### Finding the share of Ga replaced by In that gives GaAlP2 (R3m) the wanted volume per atom

At which share of Ga replaced by In does the volume per atom of GaAlP2 (R3m) reach 21.67 Å³, within 0.10 Å³? I ran PET-OMat-S calculations in UPET 0.3.1 to find out. The runs are limited to the following settings: 0, 33.3, 66.7 and 100 %.

The first calculation, at 0 %, gives 20.87 Å³. The value from the first run is too low, and that run used the end setting of the range. So the only settings worth trying are on the opposite side. With 33.3 % the result is 21.69 Å³. That meets the target of 21.67 Å³ within the tolerance. The search is finished.